We ask at which biaxial strain in the (11-20) plane the density of Ir (hcp) reaches 21.8 g/cm³, within 0.1 g/cm³, and answer with r2SCAN calculations in VASP. Runs are available at 0, +1.2, +2.4 and +3.6 % and at no other setting.

At 0 %, the first calculation yields 22.2 g/cm³. With the value too high, the study turns to the side that the physics favours, because stretching a crystal usually lowers its density. It runs +2.4 % and obtains 21.5 g/cm³. The linear estimate from the last two runs points to about +1.4 %, so we run at +1.2 %, the closest available setting. It yields 21.9 g/cm³. This is within the tolerance, so the search ends.